Let's find, for Mg2SnS3 (P-3m1), the thickness of a film with (10-10) faces at which the electron affinity is 3.22 eV, allowing 0.02 eV either way. The calculations are done with PBEsol in the unnamed plane-wave code. Our options for the calculation are 6.6, 9.8, 13.1 and 16.4 Å. Any answer has to be one of these.

The first run, at 6.6 Å, gives 3.89 eV. Look at where we started: an end of the range, and the value was already too high. Only one direction is left, so we go to 9.8 Å, which gives 3.36 eV. Right direction, but not far enough yet. Next is 16.4 Å, further along, with 3.18 eV. Somewhere between 9.8 Å and 16.4 Å the target must be crossed, so we take 13.1 Å and get 3.23 eV. Close enough to 3.22 eV, and the search ends after four runs.